### Minimum direct gap of AlInP2 (P3m1) as a function of biaxial strain in the (0001) plane

Calculations with G0W0@PBE, carried out in VASP 6.6.1, are used to find the biaxial strain in the (0001) plane that brings the minimum direct gap of AlInP2 (P3m1) to 1.962 eV, within 0.005 eV. The crystal structures had been relaxed with PBE before these calculations. Calculations are available only at the following settings: -0.5, 0, +0.5 and +1 %.

The search begins at 0 %, with a result of 1.948 eV.

Since one run cannot show the direction, a second is made at +0.5 % after this low value. It returns 1.917 eV.

Since the result moved the wrong way, -0.5 %, on the opposite side, is tried next and gives 1.960 eV.

Here the result is close enough to 1.962 eV to fall within the tolerance, which ends the search.